The question is which of 9 crystals of space group P4mm reaches a band gap of 3.730 eV, within 0.090 eV. Candidates are calculated one after another using PBE in ABINIT 10.8.3. Earlier calculations give the formation energy of every candidate:

```
candidate   formation energy (eV/atom)
CaTi2PbO6                        −2.70
K2TaNbO6                         −2.58
CaSc2Si2                         −0.27
Ti2CdN2                          −0.84
SrHfO3                           −3.30
CsNbO3                           −2.46
Al3CuPtRh3                       −0.85
TiNbPb2O6                        −2.12
KNbO3                            −2.51
```

In crystals of space group P4mm, formation energy is a useful guide, since earlier results mostly pair a higher formation energy with a smaller band gap. The search begins with TiNbPb2O6, whose band gap is 0.000 eV. To raise the result, the next crystal has a lower formation energy: SrHfO3, at −3.30 eV/atom. Its calculation gives 3.780 eV. Found after two runs: this crystal is within the tolerance of the target value.